At which share of Sb replaced by Bi does the lattice parameter a of Sb4Te3Se3 (C2/m) reach 19.5264 Å, within 0.0060 Å? This is determined by calculations with PBE+D3(BJ) in VASP 6.6.1. Only the settings 0, 25, 50, 75 and 100 % are available for calculation.

The first run is made at 75 %. Result: 19.6495 Å. Result too high. A second setting, 25 %, is tested to fix the direction. It gives 19.5108 Å. The runs at 25 % and 75 % lie on either side of the target, so 50 % is tried. 19.5265 Å is obtained. This is within the tolerance, and the search ends.